Among 10 films that contain titanium, one with a work function within 0.1 eV of 2.9 eV is sought. Calculations with PBEsol in Quantum ESPRESSO are run for one candidate at a time.

For each candidate, the mean nearest-neighbour distance is already known from earlier calculations:

```
candidate,crystal structure,film,mean nearest-neighbour distance (Å)
HfTiCrN3(110),I4mm,6.5 Å,2.034
Ti3CN2(010),C2/c,9.0 Å,2.045
HfTi2N3(001),Immm,9.2 Å,2.084
TiPdSi2(010),P2_1/m,7.0 Å,2.414
ZrHf2Ti2N5(010),Imm2,4.4 Å,2.135
TiCd(100),P4/nmm,4.3 Å,2.708
TiTaC2(110),P4/mmm,4.4 Å,2.134
TiAl2Cu(100),Pmn2_1,4.1 Å,2.515
TiVSiGe(100),–,"7 Å, V at the surface",2.462
Ti2Ga(10-10),P6_3/mmc,11.6 Å,2.591
```

Earlier results for films that contain titanium show that those with a larger mean nearest-neighbour distance mostly have a larger work function. This guides the choice of candidates. A first calculation for TiPdSi2(010) yields a work function of 4.6 eV. With the result too high, HfTiCrN3(110) follows, having a smaller mean nearest-neighbour distance of 2.034 Å. It gives 2.9 eV. That makes it the crystal sought, and the search stops after two runs.